# Dependence of the volume per atom of Al2SbAs (R3m) on biaxial strain in the (0001) plane

A series of PBE calculations with VASP was used to identify the biaxial strain in the (0001) plane at which the volume per atom of Al2SbAs (R3m) comes to 27.463 Å³, within 0.060 Å³. Calculations are available only at the following settings: -1.6, -0.8, 0, +0.8 and +1.6 %.

The first setting, +0.8 %, gives a value of 27.147 Å³. It is known that stretching a crystal usually gives it more volume. As the value so far was too low, the search moved to +1.6 %, where the result was 27.474 Å³.

This agrees with the target of 27.463 Å³ within the tolerance, and the search ends after two runs. The exact target of 27.463 Å³ corresponds, by interpolation between the runs, to about +1.573 %.